**Search among films that contain potassium for a target electron affinity**

The aim was to find, among 14 films that contain potassium, one whose electron affinity is 3.38 eV to within 0.09 eV. I used r2SCAN in VASP and calculated one candidate at a time.

Values of the band gap from earlier calculations are available for all candidates. They are listed here.

```
candidate      crystal structure    film  band gap (eV)
KNO3(11-20)                  R3m  11.0 Å            3.5
RbKIBr(110)               P4/mmm   6.9 Å            4.8
K2S(111)            antifluorite  17.0 Å            2.6
RbKS3(100)                Cmc2_1  14.7 Å            1.7
KMgBi(100)                P4/nmm   9.7 Å            0.9
KLaTiO4(100)              P4/nmm   5.7 Å            2.8
KSbS2(001)                  C2/c   5.8 Å            1.7
K4HgP2(11-20)               R-3m  11.2 Å            0.9
KBrO3(11-20)                 R3m  11.9 Å            4.4
KNaTe(001)                  Pnma  18.5 Å            2.4
KHF2(100)                 I4/mcm   5.6 Å            7.9
K2NaAlF6(110)              Fm-3m  11.5 Å            6.4
KBiS2(10-10)                R-3m   4.8 Å            0.8
K2Te(111)           antifluorite   4.8 Å            2.5
```

I relied on a trend seen in earlier results for films that contain potassium: where the band gap is larger, the electron affinity mostly falls.

I started with RbKIBr(110), which gives 1.23 eV.

Too low, so I looked for a smaller band gap and took KBiS2(10-10) (0.8 eV). The result is 3.43 eV.

So this is the crystal that the search was meant to find, reached after two runs.